Finding a crystal with a wanted density among crystals that contain carbon

A density of 7.28 g/cm³, within 0.40 g/cm³, is wanted from one of 9 crystals that contain carbon. Calculations with PBE in GPAW 26.7.0 test the candidates one after another. The mean atomic mass is already known for each candidate.

```
candidate  structure  mean atomic mass (u)
ZrC         P6_3/mmc                 51.62
PbB2C2        I4/mcm                 50.57
W2CO           P-6m2                 98.92
Zr6AlSiC4      P-6m2                 54.20
Au6TeC         P-6m2                165.18
CaCo2CO         Fmmm                 37.19
HfNbCN           R3m                 74.35
YPd2B2C       I4/mmm                 55.90
Si3GeC4          R3m                 25.62
```

Among crystals that contain carbon, those with a higher mean atomic mass mostly have a higher density, according to earlier results. The search follows this.

1. Starting with HfNbCN, we obtain 10.66 g/cm³.
2. Since the value is too high, the next candidate has a lower mean atomic mass. That is CaCo2CO, with 37.19 u. Its result is 4.23 g/cm³.
3. The last two results, joined by a straight line, point to a mean atomic mass of about 54.82 u. Nearest among the remaining crystals is Zr6AlSiC4, with 54.20 u. Its result is 5.79 g/cm³.
4. With a straight line through the last two results, we expect the target near a mean atomic mass of 70.45 u. We take YPd2B2C (55.90 u) and get 7.25 g/cm³.

That matches the target of 7.28 g/cm³. The search ends here.